For Ti3PdSi4 (Pm), which share of Si replaced by Bi brings the lattice parameter c to 6.4976 Å, give or take 0.0300 Å? We find out by running PBEsol in VASP 6.6.1. Keep in mind that the runs are limited to 0, 6.25, 12.5 and 25 %.

The first run, at 6.25 %, gives 6.5515 Å. The value is too high, and one run alone does not show the direction, so we add a run at 0 %. Result: 6.4191 Å. So the search ends without a match. Between 0 % and 6.25 % the result crosses 6.4976 Å, yet both results miss the tolerance. We report 6.25 %, which gives 6.5515 Å, as the closest. A linear estimate puts the target at about 3.7 %.